### GeBiSb3Te7 (P3m1): matching a target density by varying the biaxial strain in the (11-20) plane

The question was at which biaxial strain in the (11-20) plane the density of GeBiSb3Te7 (P3m1) reached 6.989 g/cm³, within 0.030 g/cm³. We answered it with rev-vdW-DF2 calculations in VASP. Runs were possible only at -4.5, -3, -1.5 and 0 %.

A first run at -1.5 % came out at 6.788 g/cm³. So far the result was too low. It is known that stretching a crystal usually lowers its density. That pointed to -4.5 % as the next setting. The run gave 7.078 g/cm³. Fitting a straight line to the last two points gave about -3.6 %. At -3 %, the nearest available setting, the value was 6.933 g/cm³. The target of 6.989 g/cm³ fell between the results for -4.5 % and -3 %. These were neighbours among the settings. Neither came within the tolerance. The search found no setting. The nearest result was 6.933 g/cm³, for -3 %. A linear estimate put the target at about -3.6 %.